# Which of the crystals that contain platinum has the minimum optical phonon frequency we are after?

We are looking for a crystal with a minimum optical phonon frequency of 32.4 cm⁻¹, within 4.0 cm⁻¹, among 11 crystals that contain platinum. The minimum optical phonon frequency of each candidate is calculated with LDA in SIESTA, one by one. Previous calculations provide a starting point: the bulk modulus of each candidate, shown here.

\begin{tabular}{lrr}
\hline
candidate & structure & bulk modulus (GPa) \\
\hline
PtMoTe4 & P-6m2 & 51 \\
LiAlPtSn & F-43m & 114 \\
NbNiPt & Imm2 & 267 \\
HfPtGe & half-Heusler & 184 \\
PtPb2 & P-3m1 & 62 \\
LiAgPtSn & F-43m & 126 \\
ZnNiPt2 & C2/m & 257 \\
PtSnTe4 & P-3m1 & 65 \\
NiPtTe2 & R3m & 75 \\
HfPtSe3S & Pm & 51 \\
CoPtGe2 & P2\_1 & 151 \\
\hline
\end{tabular}

For crystals that contain platinum, earlier results show that bulk modulus and minimum optical phonon frequency tend to rise together: a higher bulk modulus mostly means a higher minimum optical phonon frequency. We use this to pick the next candidate.

We start with PtPb2, which comes out at 74.0 cm⁻¹. That is too high, so the next pick has a lower bulk modulus: PtMoTe4, at 51 GPa. It gives 30.4 cm⁻¹. This is the crystal we were looking for.